**Which of the crystals with the cubic perovskite structure has the desired effective electron mass?**

The task is to find, among 8 crystals with the cubic perovskite structure, a crystal with an effective electron mass of 0.21 mₑ, give or take 0.01 mₑ. Calculations with r2SCAN+rVV10, carried out in VASP 6.6.1, are made for one candidate after another.

Before the search begins, it helps to recall the band gap of each candidate, which earlier calculations have already provided. These values are given in the following table.

```
candidate  band gap (eV)
HfPbO3              2.90
KMgF3               8.37
KCdF3               3.73
NaCdF3              3.15
AlBiO3              2.06
HfGeO3              1.77
SnPbO3              2.29
HfSnO3              2.09
```

For crystals with the cubic perovskite structure, earlier results suggest that the band gap and the effective electron mass tend to rise together: a larger band gap mostly comes with a larger effective electron mass. This guides the choice of candidates.

1. Our first calculation is for HfPbO3, and it returns an effective electron mass of 0.28 mₑ.
2. Being above the target, the result points toward a smaller band gap, so we calculate AlBiO3 (2.06 eV) and find 0.21 mₑ.

This is within the tolerance around the target of 0.21 mₑ, so the crystal sought has been found.